## Target Fermi velocity of Ti3Mo (Fm-3m) and the corresponding biaxial strain in the (001) plane

We require the biaxial strain in the (001) plane that brings the Fermi velocity of Ti3Mo (Fm-3m) to 2.904 ×10⁵ m/s (tolerance 0.002 ×10⁵ m/s). Runs were made with VASP at the PW91 level. Before these calculations, all structures had been relaxed using PBE. For this study, calculations are possible at 0, +0.75, +1.5 and +2.25 % and at no other setting.

Starting at +2.25 %, the value obtained is 2.811 ×10⁵ m/s. Starting from an extreme setting produced a value that is too low, so every remaining candidate lies on the opposite side. Running +1.5 % next yields 2.859 ×10⁵ m/s.

On a linear estimate the target lies at roughly +0.80 %, so the next run was at +0.75 %. It gives 2.903 ×10⁵ m/s. This is within tolerance of the target, so the search ends after three runs.